We searched for the biaxial strain in the (001) plane at which the density of Co3S4 (Fd-3m) equals 5.26 g/cm³ to within 0.01 g/cm³. All runs used PBEsol as implemented in the unnamed code. No setting other than 0, +0.75, +1.5 and +2.25 % is accessible to the calculations.

The first run, at +1.5 %, gave 5.22 g/cm³. So far the result is too low. It is known that stretching a crystal usually lowers its density. The search therefore moves to 0 %. There the value is 5.29 g/cm³. A linear estimate from the last two runs places the target near +0.64 %. We used the nearest available setting, +0.75 %, and obtained 5.26 g/cm³. This meets the tolerance. In total, the search required three runs.